At what strain along [010] under uniaxial stress does the band gap of B5P4N (Cm) reach 0.717 eV, within 0.010 eV? Calculations with PBE+D3(BJ) in SIESTA 5.4.2 answer this. The crystal structures had been relaxed with PBEsol before these calculations. The choice of setting is limited to -3, -2, -1 and 0 %.

First run: 0.837 eV at 0 %.

The first run sat at the edge of the available settings. It came out too high. Settings on only one side are left to try. The run with -2 % gives 0.719 eV. That is within the allowed distance from 0.717 eV. The search is complete.